Among 10 crystals that contain niobium, we look for a longitudinal speed of sound of 7.2 km/s, allowing 0.1 km/s. Candidates are calculated one after another with PET-MAD-S 1.6+D3(BJ) in UPET. We start from the volume per atom of the candidates, as found in earlier calculations.

\begin{tabular}{lrr}
\hline
candidate & structure & volume per atom (Å³) \\
\hline
Nb4As3P & C2 & 16.9 \\
NbGaF8 & Cmmm & 12.3 \\
NbIrS & Pmn2\_1 & 17.9 \\
ScNbF8 & Amm2 & 11.8 \\
TaNbP2 & Imm2 & 15.6 \\
TaNb2VO10 & P1 & 13.3 \\
TaNbSb2 & Imm2 & 21.0 \\
TaNbBi2 & Imm2 & 22.5 \\
Cs2NbW2SbO12 & C2/m & 15.3 \\
TaNbN2 & Imm2 & 10.7 \\
\hline
\end{tabular}

Earlier results for crystals that contain niobium show that those with a larger volume per atom mostly have a lower longitudinal speed of sound, which guides our choice among them.

The first result, for TaNbBi2, is 4.1 km/s. Since the value falls short, we try ScNbF8, whose volume per atom is smaller at 11.8 Å³. It gives 4.7 km/s. The value is too low, and TaNbN2, having a smaller volume per atom of 10.7 Å³, is therefore examined. It gives 7.2 km/s. With this result the crystal meets the target of 7.2 km/s, and we stop after three runs.